For InS (single layer), the biaxial strain in its plane is adjusted until the calculated ionisation energy lies within 0.008 eV of 6.240 eV. All runs use PBEsol in VASP. Calculations are available only at the following settings: 0, +0.8, +1.6 and +2.4 %.

The first run, at 0 %, gives 6.400 eV. An extreme setting was used first and gave a value above the target. The search is thus confined to the settings on the opposite side, of which +0.8 % is taken next. It yields 6.344 eV. A straight line through the two most recent runs puts the target at roughly +2.29 %. The next run uses +2.4 %, the closest possible setting, and yields 6.242 eV. The tolerance is met, and no further runs are needed. The search took three runs.